## A target band gap among crystals that contain indium

Using PBEsol in GPAW 26.7.0 with local orbitals, we calculate the band gap of 8 crystals that contain indium one by one until a value of 0.676 eV, within 0.050 eV, turns up. Here are the candidates with their known mean atomic masses:

```
candidate    structure  mean atomic mass (u)
Al2InAsP2         Imm2                    51
AlInAs2          P-4m2                    73
YSc3In4N8         P3m1                    50
Al2In2As3P        Pmm2                    67
Mn2InAu         P4/mmm                   105
ScAlGaInSe6         R3                    73
GaInAs2          P-4m2                    84
ScInSiGeO7          P1                    34
```

The choice is guided by earlier results for crystals that contain indium, where a higher mean atomic mass mostly went along with a smaller band gap. The calculation for Al2In2As3P, our first candidate, gives a band gap of 0.847 eV. The last value is too high. A higher mean atomic mass points to AlInAs2, at 73 u, which gives 0.670 eV. This is the crystal we were looking for, so the search ends here.